For HfSiC2 (P-4m2), the task is to find the biaxial strain in the (001) plane at which the mean nearest-neighbour distance comes to 2.0045 Å, give or take 0.0010 Å. The runs were done with LAK in VASP 6.6.1. One thing to be aware of is that the setting cannot be varied freely. Runs are possible at -0.75, 0, +0.75 and +1.5 % and at no other values.

A first run at 0 % gives 2.0071 Å. The current result is too high, and stretching a crystal usually moves its atoms apart. Putting those two together, the next setting to try was -0.75 %. It gave 2.0001 Å. The search ends without a match. The target of 2.0045 Å falls between the results for the neighbouring settings -0.75 % and 0 %, and both miss it by more than the tolerance. 0 % comes closest, with 2.0071 Å. Interpolating linearly, the target would be reached at roughly -0.28 %.